Using PBEsol in VASP 6.6.1, we seek the biaxial strain in the (111) plane for which the minimum direct gap of Zn3BeTe4 (P-43m) comes to 1.800 eV, allowing a tolerance of 0.009 eV. Because the runs could be performed only at -0.75, 0, +0.75 and +1.5 %, the search for the wanted value is restricted to these settings.

The first run, at +0.75 %, gives 1.662 eV.

This is too low, and a single run does not show which way to go, so a second run is made at +1.5 %. It gives 1.555 eV.

The straight line through the two latest points crosses the target at about −0.22 %, and the nearest available setting, 0 %, yields 1.771 eV.

Continuing in the same direction, a run at −0.75 % gives 1.794 eV, since the last step had not gone far enough.

That is close enough to the target of 1.800 eV, and the search is complete after four runs.